Films that contain gallium with a target surface energy: a computational search

Among 13 films that contain gallium, we seek one with a surface energy of 0.356 J/m² within 0.060 J/m². The surface energy is calculated for one candidate at a time with SevenNet-l3i5 in SevenNet.

Previously calculated values of the mean nearest-neighbour distance are available for all candidates and are reported in the table that follows.

| candidate | crystal structure | film | mean nearest-neighbour distance (Å) |
|---|---|---|---|
| Ga2InAs3(010) | Imm2 | 6.2 Å | 2.50 |
| Al2Ga2GeO8(001) | C2/m | 7.6 Å | 1.83 |
| Al5GaN6(10-10) | P31m | 14.1 Å | 1.87 |
| AlGaAg2As2I2(100) | C2 | 6.1 Å | 2.58 |
| AlGa2In3P6(100) | C2 | 6.0 Å | 2.41 |
| Ga3SbAs2(010) | Imm2 | 18.8 Å | 2.51 |
| GaInP2(110) | I-42d | 4.0 Å | 2.37 |
| BaGaCu2(11-20) | R-3m | 6.5 Å | 2.67 |
| MgGaIn2(110) | I-4m2 | 6.6 Å | 3.09 |
| Al2GaBi3(010) | Imm2 | 6.7 Å | 2.75 |
| GaRu3(0001) | P6_3/mmc | 8.7 Å | 2.62 |
| Al3Ga2(010) | C2/m | 7.4 Å | 2.77 |
| Ga2Ge2O7(001) | C2/c | 13.9 Å | 1.78 |

Within films that contain gallium, a larger mean nearest-neighbour distance has mostly been found together with a lower surface energy in previous results, and this observation informs which candidate is examined next.

The first candidate is Al5GaN6(10-10), with a calculated surface energy of 2.224 J/m². The value lies above the target. The next candidate, MgGaIn2(110), has a larger mean nearest-neighbour distance of 3.09 Å and gives 0.367 J/m². This crystal is therefore the one sought, and the search ends after two runs.